This section searches for the pressure at which Y2BrNF2 (P-6m2) has a density of 5.12 g/cm³, within 0.01 g/cm³. The runs use PET-OMAD-S in UPET. The data set covers 0, 1.5, 3 and 4.5 GPa and no intermediate settings.

A first calculation at 0 GPa yields 4.95 g/cm³. So far the result is too low, and pressure raises the density. This points to 3 GPa as the next setting. It gives 5.12 g/cm³. That result is close enough to 5.12 g/cm³, and the search stops after two runs.